Matching a required maximum zone-centre phonon frequency without LO shift across crystals of four elements

Which of the 11 crystals of four elements has a maximum zone-centre phonon frequency without LO shift of 567.49 cm⁻¹, within 10.00 cm⁻¹? To answer this, candidates were calculated one after another with PET-OMat-S in UPET. For reference, the previously calculated volume per atom of each candidate is given in the table.

| candidate | volume per atom (Å³) |
|---|---|
| NiPdSiGe (Pmm2) | 13.869 |
| Hf2CoNi3Si4 (Cm) | 13.493 |
| Ti3TaSi4Ge4 (C2) | 15.257 |
| Li2VCo3O8 (R3m) | 9.479 |
| TaAlCoNi (P4mm) | 13.005 |
| Cd4TeSe2S (P3m1) | 30.460 |
| TiVCo2Si2 (Pmc2_1) | 12.522 |
| NbCuRhRu (P4mm) | 14.590 |
| CdCu2PbTe4 (I-42m) | 31.881 |
| NiCu3Sb3As5 (Pm) | 19.665 |
| Al5In2Sb2As5 (R3m) | 27.029 |

Among crystals of four elements, earlier results show that a larger volume per atom generally goes with a lower maximum zone-centre phonon frequency without LO shift. This trend guided the choice of candidates.

The initial candidate was NiPdSiGe, whose maximum zone-centre phonon frequency without LO shift came out at 275.49 cm⁻¹. To raise the value, a candidate with a smaller volume per atom was selected. Li2VCo3O8, with 9.479 Å³, gave 753.34 cm⁻¹. Fitting a straight line to the last two results suggests a volume per atom of roughly 11.186 Å³. TiVCo2Si2, at 12.522 Å³, is the closest of the candidates left and gave 464.93 cm⁻¹. The search was therefore concluded without a match. The results, taken together with the guiding rule, place the volume per atom of the sought crystal between 9.479 Å³ and 12.522 Å³, whereas no remaining candidate lies in that interval. Of the crystals examined, TiVCo2Si2 came nearest, with 464.93 cm⁻¹.